Out of 13 crystals of space group Amm2, I want one whose effective electron mass comes to 0.384 mₑ within 0.020 mₑ. The calculations use PBE in VASP 6.6.1, and I do them for one candidate at a time.

Earlier calculations give the band gap for each candidate, as follows.

| candidate | band gap (eV) |
|---|---|
| Zr2HfPb3O9 | 2.686 |
| BaTiO3 | 2.343 |
| ZrSiSn2O6 | 2.040 |
| Ba2SrZr3O9 | 3.227 |
| Sc2Al2GaInN6 | 0.744 |
| Zr3HfO8 | 4.118 |
| AlIn3P4 | 0.927 |
| Ba2CaZrHf2O9 | 3.442 |
| GaTlTeSe | 0.531 |
| Sr2Zr2Se5O | 0.357 |
| AlGaIn6S8 | 0.977 |
| CsLaHf2O6 | 3.376 |
| NbInGe2O6 | 2.360 |

Earlier results for crystals of space group Amm2 show that those with a larger band gap mostly have a larger effective electron mass. I used this to guide the choice. First run: NbInGe2O6, giving 0.827 mₑ. Since the result is above the target, I picked a crystal with a smaller band gap: GaTlTeSe, at 0.531 eV. It gives 0.395 mₑ. The result meets the target value 0.384 mₑ, so this is the crystal I was looking for.